Using UPET with PET-OMat-S, we calculate the elastic constant C33 of 14 crystals that contain boron one at a time, until one reaches 169.2 GPa within 20.0 GPa.

From earlier calculations, the formation energy of every candidate is already known:

```
candidate	structure	formation energy (eV/atom)
LiPt3B	P6/mmm	-0.498
ScNi3B2	P6/mmm	-0.499
AlGa2BAs4	R3m	-0.140
Ga5B2N7	R3m	-0.422
ScPb3B3	R3m	0.614
Li3Nb2Ir3B	R3m	-0.175
TiCrB	P-62m	-0.447
InBP2	P3m1	0.148
ScAl4BN6	P3m1	-1.224
LiCuSi2B2	P-3m1	0.150
Ce2Pt3Ru3B4	P6/mmm	-0.525
Ti6Sn2B	P-62m	-0.417
Sc3Al3In5BN12	P31m	-0.717
NbWB4	P-6m2	-0.451
```

For crystals that contain boron, earlier results mostly pair a higher formation energy with a lower elastic constant C33. Candidates are picked with this in mind.

For NbWB4, the first candidate, the result is 563.3 GPa.

Too high. Moving to a higher formation energy, we try ScPb3B3 (0.614 eV/atom) and get 97.2 GPa.

The value lies below the target. Next is LiCuSi2B2, whose formation energy of 0.150 eV/atom is lower, and it gives 88.4 GPa.

The result of LiCuSi2B2 moved away from the target, against the rule of thumb, so formation energy is not all that counts. The search continues. With the result too low, we turn to AlGa2BAs4, which has a lower formation energy (-0.140 eV/atom). Result: 156.5 GPa.

With this result, the crystal that was looked for is found after four runs.